# Transverse speed of sound of Ca3SbN (Pm-3m) versus share of Ca replaced by Sr: search for a target value

Target: a transverse speed of sound of 2.91 km/s for Ca3SbN (Pm-3m), within 0.04 km/s. The share of Ca replaced by Sr is varied, and each run is calculated with PBEsol in Quantum ESPRESSO 7.5. The available settings are limited to 0, 33.3, 66.7 and 100 %.

A first run at 33.3 % gives 3.38 km/s.

The value is too high. With a single run the direction is unclear, so a second run is made at 100 %. It gives 2.91 km/s. The result is within tolerance, which ends the search after two runs.